The aim is to find the share of V replaced by Nb at which V3Sn (Pm-3n) has a volume per atom of 15.789 Å³, within 0.100 Å³. Each run is a PBE calculation in SIESTA. The available settings are 0, 16.7, 66.7, 83.3 and 100 %, and runs at any other setting are not possible.

The first run, at 83.3 %, gives 18.425 Å³.

The value is too high, and a single point gives no direction. A second run at 100 % gives 18.931 Å³.

The result moved further from the target, so the setting is changed the other way, to 66.7 %. It gives 17.873 Å³.

A straight line through the last two runs reaches the target at about 1 %. The nearest available setting is 0 %, which gives 15.403 Å³.

A linear estimate from the last two runs puts the target near 10 %. The next run is at 16.7 %, the closest setting available, and gives 16.077 Å³.

Between the neighbouring settings 0 % and 16.7 % the result passes through 15.789 Å³, yet neither is within tolerance. The nearer of the two is 16.7 %, giving 16.077 Å³. The linear estimate for the target is about 10 %.